A value of the thickness of a film with (010) faces is sought for which Si7C (Cm) has a mean nearest-neighbour distance of 2.0286 Å, within 0.0030 Å. The mean nearest-neighbour distance is calculated with r2SCAN using the unnamed plane-wave code. The available settings are restricted to 3.6, 5.4, 7.3 and 9.1 Å.

The initial run is carried out at 7.3 Å and gives 2.0885 Å. As the result is too high and a single run does not indicate the direction, a second calculation is performed at 9.1 Å, yielding 2.0988 Å.

Since the last step increased the distance to the target, the search is turned to 5.4 Å, where 2.0789 Å is obtained. The last step went in the right direction but not far enough, so 3.6 Å is tried next. It gives 2.0304 Å. With this result inside the tolerance, the search is complete after four runs.